The question addressed was which of 11 crystals that contain arsenic attains a maximum atomic spin moment of 6.86 μB, within 0.20 μB. The maximum atomic spin moment was calculated successively for single candidates, using PBE+U with VASP. For each candidate, the volume per atom was determined in earlier calculations. These values are listed in the following table.

| candidate | structure | volume per atom (Å³) |
|---|---|---|
| LiCrAs2O7 | C2 | 12.0 |
| NaVAs2O7 | C2 | 12.9 |
| KMn2As2O8 | R-3 | 15.8 |
| NaCoAsO4 | R-3 | 14.2 |
| EuRhAs2 | Pnma | 21.8 |
| Fe2AsO5 | C2/c | 12.5 |
| Zn2FeAs2O8 | P2_1/c | 14.1 |
| Ba4GdAs2P2 | Cmce | 32.0 |
| MnOs2As4O14 | P-1 | 13.3 |
| KCr3As5O19 | Cm | 15.3 |
| Mn2AsPO8 | Pc | 16.4 |

Among crystals that contain arsenic, a larger volume per atom has mostly been found together with a larger maximum atomic spin moment in earlier results. The choice of the next candidate is guided by this. For LiCrAs2O7, calculated first, the result was 2.91 μB. Since the last result was too low, a candidate with a larger volume per atom was taken. For EuRhAs2 (21.8 Å³), 6.72 μB was obtained. The target of 6.86 μB is thus met within the tolerance, and the search is concluded after two runs.